Calculations with PBEsol in VASP 6.6.1 are used to find the biaxial strain in the (0001) plane that gives ScZnGaO4 (R3m) a density of 5.01 g/cm³, with a tolerance of 0.01 g/cm³. Runs are available at -1.2, 0, +1.2 and +2.4 % and at no intermediate or further settings.

Starting at +1.2 %, the calculated value is 5.07 g/cm³. Because stretching a crystal usually lowers its density, a value that is too high indicates which side to search. The next setting was +2.4 %, and the result was 5.01 g/cm³. This is sufficiently close to the target of 5.01 g/cm³, so the search ends after two runs.